What biaxial strain in the (0001) plane puts the density of Ga3B3AsN5 (P3m1) at 5.545 g/cm³? Within 0.010 g/cm³ is good enough. We try settings one by one with PBE+D3(BJ) in VASP. The choices are -2.4, -1.6, -0.8 and 0 %. Those are the only settings we can run.

We start at -0.8 %. That gives 5.458 g/cm³.

So far the value is too low. We know that stretching a crystal usually lowers its density. So the next setting is -1.6 %. It gives 5.545 g/cm³. That is close enough to 5.545 g/cm³. The search is done after two runs.